## ZrTiO4 (I-4m2): setting the birefringence by changing the biaxial strain in the (001) plane

At which biaxial strain in the (001) plane does the birefringence of ZrTiO4 (I-4m2) reach -0.147, within 0.001? Calculations with LDA in the unnamed plane-wave code answer this. Only the values -1, 0, +1 and +2 % can be sampled in the calculations.

The search begins at 0 %, which gives -0.152. Too low so far. To find the direction, a second run is made at -1 %, giving -0.155. The last two runs, joined by a straight line, point to about +1.7 %. At +2 %, the nearest available setting, the result is -0.142. A linear estimate from the last two runs puts the target near +0.8 %. The closest setting is +1 %. It gives -0.147. This result lies close enough to the target of -0.147. The search stops after four runs.